This section searches 8 crystals that contain gallium for a crystal with a transverse speed of sound of 1.774 km/s, allowing a deviation of 0.100 km/s. Calculations with PBEsol in the unnamed plane-wave code are carried out for one candidate after another. Before the search, the mean atomic mass of all candidates is known. The values are given below.

```
candidate    structure  mean atomic mass (u)
GaInCu2O4         C2/m                 46.95
Al2GaB3N6         P3m1                 20.01
Sc2GaC2         I4/mmm                 36.73
Al2Ga2Sb3As        R3m                 79.20
GaHgSbTe           R3m                129.92
Ga7AsP6             Cm                 53.49
AlGa2Ag3Se6         C2                 80.32
Al4GaAsP4          R3m                 37.65
```

The choice is guided by earlier results for crystals that contain gallium, in which a higher mean atomic mass was mostly accompanied by a lower transverse speed of sound. The calculation for Al4GaAsP4, the first candidate, gives 3.898 km/s. Since the result is above the target, a crystal with a higher mean atomic mass is chosen next. This is AlGa2Ag3Se6, whose mean atomic mass is 80.32 u, and its result is 1.812 km/s. This crystal meets the target of 1.774 km/s within the tolerance, and the search ends after two runs.